**Matching a wanted band gap among crystals that contain indium**

Here the aim is to find, among 12 crystals that contain indium, one with a band gap of 1.585 eV, within 0.040 eV. The calculations use r2SCAN+D3(BJ) in GPAW and cover one candidate at a time. The table below lists the formation energy of each candidate. These values come from earlier calculations.

```
candidate     structure  formation energy (eV/atom)
GaIn3Te4           P3m1                       −0.43
GaIn3Se2S2           Pm                       −0.71
Ga2In2Te2SeS         Cm                       −0.54
GaIn2Se3             P1                       −0.67
In4TeSe2S          P3m1                       −0.61
In8Te2Se3S3          Cm                       −0.63
AlGa4InSe3S3         Cm                       −0.78
InSbTe3            C2/m                       −0.25
In2BiAs            P4mm                       −0.03
GaIn3Se3S          P3m1                       −0.68
GaIn7Te4Se4          Pm                       −0.53
In2TeSe           P-6m2                       −0.54
```

Earlier work on crystals that contain indium gives a rule. A higher formation energy mostly means a smaller band gap. The search follows this rule.

The first calculation is for In4TeSe2S. Its band gap is 0.648 eV. The value is too low. So the search moves to a lower formation energy. The next candidate is AlGa4InSe3S3 (−0.78 eV/atom), which gives 1.579 eV. The value is close enough to 1.585 eV. This crystal is therefore the answer.